We searched 10 crystals of space group Immm for a minimum direct gap of 3.598 eV within 0.100 eV, running PBE in GPAW 26.7.0 on one candidate at a time. The formation energy of each candidate was known from earlier calculations:

```
candidate  formation energy (eV/atom)
Zr3GeO8                         −2.91
Zr3HfO8                         −3.42
Sr2PdO3                         −2.02
Ge3SnO8                         −1.57
Na4AgCl5                        −1.57
Pb5Se4S                         −0.56
Si3SnO8                         −2.20
SiGe2SnO8                       −1.78
BaCa2F6                         −3.84
Mg2ZnO3                         −2.22
```

We relied on a trend seen earlier for crystals of space group Immm, where those with a higher formation energy mostly had a smaller minimum direct gap.

1. The first candidate was Ge3SnO8, with a minimum direct gap of 0.853 eV.
2. The value fell short of the target, so we moved to a lower formation energy and took Zr3HfO8 (−3.42 eV/atom), which gave 3.630 eV.

With this result the crystal was identified, and the search was complete.